## Ag2PtH2 (Immm): share of Ag replaced by Li required for a given density

Objective: a density of 9.71 g/cm³ ± 0.20 g/cm³ for Ag2PtH2 (Immm), reached by adjusting the share of Ag replaced by Li. Method: PBEsol, run in VASP 6.6.1. Runs can only be made at the following settings: 0, 25, 50, 75 and 100 %.

The first run, at 0 %, gives 12.05 g/cm³.

With 50 %, the next run gives 9.72 g/cm³. This follows from the first run, which used the outermost setting and returned a value that was too high, so only one side of the range was left to search. This is within tolerance of the target, and the search ends.